## Searching films that contain bismuth for a wanted band gap

Suppose we want a crystal with a band gap of 2.0 eV, give or take 0.1 eV, among 15 films that contain bismuth. We calculate the band gap of the candidates one by one with PBE, using Quantum ESPRESSO. Before starting, it helps to look at the mean nearest-neighbour distance of the candidates, which earlier calculations have already provided.

```
candidate            crystal structure                    film  mean nearest-neighbour distance (Å)
GaInBi2(11-20)                    P3m1                   4.7 Å                                2.790
AgBiS(010)                        Pnma                   6.6 Å                                2.477
CaMg2Bi2(11-20)                  P-3m1                   9.6 Å                                2.982
Sr2AgAuBi2(11-20)                P-6m2                   4.9 Å                                2.921
Ba3SrBi2(100)                     Immm                  10.6 Å                                3.560
Ba2InBi(110)                      Amm2                   3.6 Å                                3.293
YBi(001)                     rock salt                  15.8 Å                                3.119
Nb3Mn3Bi2As4(10-10)                  –  9 Å, Bi at the surface                                2.562
LaBiS3(11-20)                     P3m1                   6.9 Å                                2.640
SrBiBrO2(100)                     Cmcm                   8.8 Å                                2.438
AlInBi2(11-20)                    R-3m                   6.4 Å                                2.930
SnPbBi2(11-20)                    P3m1                  10.1 Å                                3.116
CuBiSCl2(100)                     Cmcm                   4.0 Å                                2.468
NaBiO2(001)                       C2/c                   4.8 Å                                2.148
GaBiO3(001)                       C2/m                  13.8 Å                                2.049
```

For films that contain bismuth, earlier results show that the mean nearest-neighbour distance and the band gap mostly move in opposite directions, so that a larger mean nearest-neighbour distance goes with a smaller band gap. We used this trend to pick the next candidate.

We start with AlInBi2(11-20). Its band gap is 0.0 eV. We need to bring the value up, so the next crystal should have a smaller mean nearest-neighbour distance. We pick GaBiO3(001) (2.049 Å) and get 2.0 eV. This crystal fulfils the target of 2.0 eV. It is the one we were looking for, found after two runs.